The search seeks, among 9 crystals of two elements, one with a band gap of 2.047 eV to within 0.200 eV, calculating each candidate in turn with r2SCAN+D3(BJ)-ATM in the unnamed code. The crystal structures were relaxed beforehand with r2SCAN. Each candidate's mean atomic mass, known in advance, is given below.

| candidate | mean atomic mass (u) |
|---|---|
| Nb2O5 (Cm) | 38.0 |
| Sc2S3 (C2/m) | 37.2 |
| SnO2 (Pbcn) | 50.2 |
| Y2O3 (P-3m1) | 45.2 |
| ZrO2 (P2_1/c) | 41.1 |
| CaF2 (Pnma) | 26.0 |
| CaCl2 (Pnma) | 37.0 |
| Ti5Se4 (I4/m) | 61.7 |
| GeSe2 (I-42d) | 76.9 |

The choice is guided by earlier results for crystals of two elements, in which the band gap is mostly smaller where the mean atomic mass is higher.

Calculation begins with Nb2O5, whose band gap is 2.980 eV. Too high, so the search turns to a higher mean atomic mass, choosing Y2O3 (45.2 u), which gives 4.687 eV. Against the rule of thumb, Y2O3 lies further from the target, a sign that mean atomic mass is not all that counts. To lower the result, Ti5Se4, with a higher mean atomic mass of 61.7 u, is calculated next: 0.000 eV. A straight line through the last two results puts the target at a mean atomic mass of about 54.5 u. Of those left, SnO2 comes nearest (50.2 u) and gives 2.070 eV. This crystal meets the criterion, and the search concludes after four runs.